The biaxial strain in the (100) plane at which the density of BaSrTi2O6 (P4/mmm) reaches 5.71 g/cm³, within 0.01 g/cm³, is sought by calculations with PBEsol in VASP 6.6.1. Runs are restricted to -0.75, 0, +0.75 and +1.5 %.

The search is started at 0 %, where 5.65 g/cm³ is obtained.

The value obtained so far is too low. Since stretching a crystal usually lowers its density, -0.75 % was run next, and 5.71 g/cm³ was obtained.

This is within the tolerance, and the search ends after two runs.